Among 14 crystals of three elements, the search is for a crystal with a minimum direct gap of 3.9 eV, within 0.1 eV, and the candidates are taken one by one and calculated with PBE+D3(BJ) using VASP 6.6.1. The calculations start from crystal structures that had already been relaxed with PBEsol.

Each candidate's mean atomic mass is available beforehand and is given in the following table.

| candidate | mean atomic mass (u) |
|---|---|
| AlGa2Sb3 (P3m1) | 88.6 |
| Mg5TeS4 (R3m) | 37.7 |
| Mg5CdO6 (Cm) | 27.5 |
| Cd3Te2Se (I-4m2) | 111.9 |
| Si3SnC4 (P3m1) | 31.4 |
| CaLi4N2 (I4_1/amd) | 13.7 |
| AlIn3P4 (Cm) | 61.9 |
| SrMg2Bi2 (P-3m1) | 110.8 |
| Si3GeO8 (C2/m) | 23.7 |
| RbPb2I5 (I4/mcm) | 141.8 |
| NaZnAs (P4/nmm) | 54.4 |
| Si2GeO6 (C222) | 25.0 |
| MgCd3Te4 (Cm) | 109.0 |
| SiGeO4 (Pmn2_1) | 27.5 |

Among crystals of three elements, a higher mean atomic mass has mostly gone together with a smaller minimum direct gap in earlier results, which provides a guide for the search.

The first crystal calculated is Mg5TeS4, which gives 1.2 eV.

Because the value is below the target, Si3GeO8 is tried next, since its mean atomic mass of 23.7 u is lower. It returns 3.9 eV.

With this result, the crystal in question is identified as the one that was sought, after two runs in total.